Looking for the right minimum direct gap among crystals of two elements

Out of 11 crystals of two elements, which one comes to a minimum direct gap of 4.5 eV, within 0.3 eV? We check the candidates one after another with LDA in Elk. These calculations start from structures that had already been relaxed with another method, PBEsol. Each candidate's mean atomic mass is known in advance, as the table shows:

```
candidate    structure  mean atomic mass (u)
NaI          rock salt                 74.95
Au2S             Pn-3m                142.00
CdS           wurtzite                 72.23
CaO          rock salt                 28.04
YF3          ReO3 type                 36.48
BeO        zinc blende                 12.51
LiI          rock salt                 66.92
MgO          rock salt                 20.15
SnO2          P4_2/nmc                 50.24
BeO           wurtzite                 12.51
BeO          rock salt                 12.51
```

Earlier results for crystals of two elements offer a useful guide: those with a higher mean atomic mass mostly have a smaller minimum direct gap. We start with Au2S, which comes out at 2.0 eV. That is too low, so the next pick has a lower mean atomic mass: NaI, at 74.95 u. It gives 3.4 eV. A straight line through the last two results puts the target at a mean atomic mass of about 22.27 u. Of the crystals left, MgO comes closest, at 20.15 u, and it gives 4.6 eV. This crystal fits the target of 4.5 eV, and the search ends here.